Determination of the biaxial strain in the (0001) plane at which GaBPN (P3m1) reaches a specified strain normal to the plane

The following runs, performed with PBEsol in ABINIT, seek the biaxial strain in the (0001) plane that brings the strain normal to the plane of GaBPN (P3m1) to -0.3 %, with a tolerance of 0.1 %. Calculations are available only at the following settings: -3, -1.5, +1.5 and +3 %.

The search begins at +3 %, where the result is -0.7 %. So far the result is too low. It is known that a crystal that is stretched in a plane usually gets thinner across it. The search therefore moves to +1.5 %, which yields -0.3 %. This is close enough to the target of -0.3 % to satisfy the tolerance. The search therefore ends, having required two runs.